### Adjusting the pressure until TaVO5 (Pm) has the required lattice parameter c

The question is which pressure gives TaVO5 (Pm) a lattice parameter c of 6.2999 Å, to within 0.0090 Å. I answered it with PET-MAD-S 1.6 calculations in UPET 0.3.1. Runs are only available at 0, 1.5, 3 and 4.5 GPa.

Starting at 3 GPa: 6.3526 Å. Pressure usually shortens the lattice parameters. With the current value too high, that points to 4.5 GPa, and the run there gives 6.2995 Å. That is within the tolerance, so the search stops here.